**Lattice parameter b of Ru3WO8 (P2/m) as a function of share of Ru replaced by Ir**

The question is: what share of Ru replaced by Ir brings the lattice parameter b of Ru3WO8 (P2/m) to 3.05 Å, to within 0.01 Å? The calculations use PBE in VASP. For this question, the set of allowed settings is fixed: 0, 33.3, 66.7 and 100 %.

The first setting tried is 100 %, which gives 3.12 Å.

The result of the first run, made at the edge of the range of settings, was above the target. This leaves settings on one side only. Of these, 66.7 % is run next, with the result 3.11 Å.

That was a step in the right direction, though not far enough. At 33.3 %, further on, the result is 3.09 Å.

The target is not yet reached, but the direction is correct. The next setting is 0 %, which gives 3.06 Å.

This result is within the tolerance, and the search ends after four runs.